Which strain along [110] under uniaxial stress gives AlInP2 (P-4m2) the uniaxial stress I wanted

Here the goal is a uniaxial stress of 0.76 GPa for AlInP2 (P-4m2), to within 0.07 GPa, by adjusting the strain along [110] under uniaxial stress. I did the calculations with MS2 in VASP 6.6.1. For this I'm restricted to runs at -1, -0.5, +0.5 and +1 %.

At -1 % the first calculation gives -0.71 GPa.

The current value is too low. I went to -0.5 % because more stretching needs more tensile stress, and that run returned -0.36 GPa.

Fitting a straight line to the last two points puts the target near +1.10 %, so I ran the closest available setting, +1 %, and got 0.74 GPa.

Since this is within the tolerance, I ended the search here.